## Tuning the mean nearest-neighbour distance of Ni3Ag3Sn2 (P4mm) by shear strain between [110] and [001]

The aim was to find the shear strain between [110] and [001] at which Ni3Ag3Sn2 (P4mm) attained a mean nearest-neighbour distance of 2.6495 Å within 0.0020 Å. Calculations were performed with vdW-DF-cx in SIESTA. Only the settings 0, +1.5, +3 and +4.5 % were available for the calculations.

At 0 %, the initial run resulted in 2.6673 Å. An extreme setting was used first, and its result was too high. This left settings on one side only. Of these, +1.5 % was calculated next, with a result of 2.6633 Å. Continuing in the same direction beyond the last setting, a run at +3 % gave 2.6533 Å. The previous step moved toward the target without reaching it. A run further along, at +4.5 %, yielded 2.6439 Å. Between +3 % and +4.5 %, two adjacent settings, the result crossed the target of 2.6495 Å without either value falling within the tolerance. The nearest result, 2.6533 Å, was obtained with +3 %. By linear interpolation, the target corresponded to about +3.6 %.